To find which of 11 crystals that contain calcium has a band gap of 5.033 eV within 0.200 eV, calculations with optPBE-vdW in VASP 6.6.1 were carried out candidate by candidate.

Values of the volume per atom, obtained in earlier calculations, are available for all candidates and are listed below.

```
candidate     structure  volume per atom (Å³)
Cs4Ca4SbAs2P       I4mm                 38.57
CaF2           fluorite                 13.94
CaO           rock salt                 14.15
CaCoNiSn2         I-4m2                 20.82
CaPbF4           P4/mmm                 15.91
Ca3PbF8           Pm-3m                 14.95
Cs2Ca2AsP          P4mm                 36.23
CaPb3F8           Pm-3m                 16.92
CaCoNiGe2         I-4m2                 16.76
SrCa2Te3           C2/c                 34.56
SrCa2Te3           C2/m                 34.54
```

Among crystals that contain calcium, a larger volume per atom has been found in earlier results to go mostly with a smaller band gap, and the choice of candidates was guided accordingly. The first candidate is Cs4Ca4SbAs2P, whose band gap was calculated as 1.572 eV. As the value fell short of the target, CaPb3F8, whose volume per atom is smaller at 16.92 Å³, was calculated next and gave 4.524 eV. A crystal with a smaller volume per atom was needed after this low value, and Ca3PbF8, at 14.95 Å³, was calculated, giving 5.125 eV. This crystal is thus the one that was looked for, and no further candidates were calculated.